Using the unnamed code with PBE, we search for the pressure at which the volume per atom of AlGa2InSb2As2 (Cm) equals 27.280 Å³, allowing 0.050 Å³. Runs can be performed at 0, 0.5, 1 and 2 GPa, but not at any intermediate setting.

Our first run is at 0 GPa and gives 28.283 Å³. So far the value is too high. We know that pressure lowers the volume per atom, so the search continues with 0.5 GPa and obtains 28.005 Å³.

By a linear estimate the target lies near 1.80 GPa. The nearest setting we can use is 2 GPa, which gives 27.252 Å³. This lies within the tolerance, which completes the search.